**Finding the biaxial strain in the (001) plane that gives FeS2 (Pnnm) a target mean nearest-neighbour distance**

The question is at which biaxial strain in the (001) plane the mean nearest-neighbour distance of FeS2 (Pnnm) reaches 2.2263 Å, within 0.0020 Å. I answered it with PBE calculations in Quantum ESPRESSO. The choice is limited to -1, 0, +1 and +2 %, so any answer has to be one of those.

Starting at +1 %, the run gives 2.2467 Å. The value so far is too high. Since stretching a crystal usually moves its atoms apart, the next setting to try is 0 %, and that gives 2.2254 Å. The result is within the tolerance around the target, which ends the search after two runs.